The target is a band gap of 5.23 eV, with a tolerance of 0.20 eV, among 11 crystals that contain aluminium. Each candidate is calculated separately with evGW@r2SCAN in VASP. The crystal structures were relaxed with HSE06 beforehand, and these calculations use those geometries.

The following list gives the mean atomic mass of each candidate, known in advance.

| candidate | structure | mean atomic mass (u) |
|---|---|---|
| LaY2Al3O9 | Cm | 36.1 |
| ScAlIn2O6 | C2/m | 39.8 |
| AlCdAgTe3 | Cm | 105.0 |
| Al3InP4 | Amm2 | 40.0 |
| Al3BP4 | Amm2 | 27.0 |
| Sc2AlGa4InAs8 | Pm | 69.4 |
| Al2O3 | R-3c | 20.4 |
| AlGa4In3As8 | Pm | 78.1 |
| Li2LaAlO4 | C2/m | 30.5 |
| Y2ScAlO6 | C2/m | 34.6 |
| LaAlCu2O4 | C2/m | 44.6 |

Earlier results for crystals that contain aluminium show that those with a higher mean atomic mass mostly have a smaller band gap. That guides the choice of the next candidate.

The first candidate is AlCdAgTe3, with a band gap of 1.61 eV. That is too low, so the next pick has a lower mean atomic mass: AlGa4In3As8, with 78.1 u. It gives 0.78 eV. The value for AlGa4In3As8 went away from the target despite its mean atomic mass, so that property alone does not settle it. The search goes on from here. Since the value falls short, a candidate with a lower mean atomic mass comes next. That is LaY2Al3O9 (36.1 u), which gives 4.79 eV. Linearly, the last two results point to a mean atomic mass near 31.5 u. The next candidate is Li2LaAlO4, whose mean atomic mass of 30.5 u is nearest, and it gives 5.27 eV. That is within the tolerance, so this crystal is the one being looked for.